Here we look for the pressure at which the mean nearest-neighbour distance of HfTiPb2O6 (P4/mmm) equals 2.1360 Å, within 0.0010 Å, based on MACE-MPA-0 calculations in MACE. Runs are available only at the following settings: 0, 2, 4 and 8 GPa.

The first run, at 0 GPa, gives 2.1643 Å.

The value so far is too high. Since pressure usually brings the atoms closer together, the next setting to try is 2 GPa, and it gives 2.1568 Å.

A linear estimate based on the last two runs suggests 7.5 GPa. Since 8 GPa is the nearest setting available, that is where the next run goes. It gives 2.1358 Å.

This is close enough to 2.1360 Å, so no further runs are needed.